Setting the uniaxial stress of SrTiO3 (cubic perovskite) by adjusting the strain along [110] under uniaxial stress

Aim: find the strain along [110] under uniaxial stress at which SrTiO3 (cubic perovskite) has a uniaxial stress of -5.8 GPa, within 0.6 GPa, using PET-MAD-S 1.6 in UPET 0.3.1. Calculations can be done at -2, -1, +1 and +2 % and at no other settings.

Starting at -1 % gives -2.9 GPa.

The current result is too high. This points to -2 %, because more stretching needs more tensile stress, and the run at -2 % gives -5.9 GPa.

The target, -5.8 GPa, is reached within tolerance, so the search ends here after two runs.

By interpolation between runs, the value -5.8 GPa falls at about -1.97 %.